## Mean nearest-neighbour distance of NaCoO2 (R-3m) as a function of thickness of a film with (11-20) faces

For NaCoO2 (R-3m), which thickness of a film with (11-20) faces gives a mean nearest-neighbour distance of 1.9758 Å within 0.0010 Å? Calculations with PBE in VASP decide. Restriction: the setting is limited to 4.4, 5.9, 7.3 and 8.8 Å.

First result, at 8.8 Å, is 1.9996 Å. Since the first run already sat at an end of the range and came out too high, every remaining candidate lies on one side of it. Next: 5.9 Å. Result: 1.9814 Å. Continuing in the same direction, to 4.4 Å: 1.9760 Å. This is close enough to the target, and the search ends here after three runs.